Biaxial strain in the (0001) plane as a means to set the volume per atom of ZrWN2 (P-6)

The aim here is to find the biaxial strain in the (0001) plane that gives ZrWN2 (P-6) a volume per atom of 11.43 Å³, within 0.02 Å³. All runs use r2SCAN, in VASP. Runs are available only at -3, -2, -1 and 0 %.

A first run is made at 0 %. The result is 11.76 Å³.

The next run uses -2 % and gives 11.43 Å³. This choice follows from the last result, which was too high, and from the fact that stretching a crystal usually gives it more volume. The result is close enough to the target. The search took two runs.